Calculations with PET-OMat-S in UPET are used to find which of 8 indium-doped crystals reaches a substitution energy of 0.157 eV, within 0.030 eV. We go through the candidates one by one.

Before we begin, it helps to see what is known. Earlier calculations give the following distances to the site's neighbours for the candidates.

```
candidate  crystal structure                                                               defect  mean distance to neighbours (Å)
Ge                       R-3                                           In-doped, cell of 32 atoms                           2.7544
FeCo               CsCl type                                           In-doped, cell of 32 atoms                           2.5794
GeSnSe4                  I-4                                           In-doped, cell of 30 atoms                           2.6339
Al3GaSb4                 R3m                                           In-doped, cell of 32 atoms                           2.8133
LiAuSn2                P-3m1                                           In-doped, cell of 36 atoms                           3.0735
SiGe             zinc blende                                           In-doped, cell of 54 atoms                           2.5751
ThGa2               I4_1/amd  In-doped, +1.6% biaxial strain in the (001) plane, cell of 30 atoms                           2.5683
AlFe3                  Fm-3m                                           In-doped, cell of 32 atoms                           2.5802
```

Among indium-doped crystals, a larger distance to the site's neighbours has mostly gone with a lower substitution energy in earlier results. This helps us decide which candidate to try.

The first candidate is In-doped Ge, which gives 0.447 eV. That is too high, so next we pick a crystal with a larger distance to the site's neighbours: In-doped Al3GaSb4, at 2.8133 Å. It gives 0.167 eV. We are now within the tolerance, so this is the crystal the search was meant to find.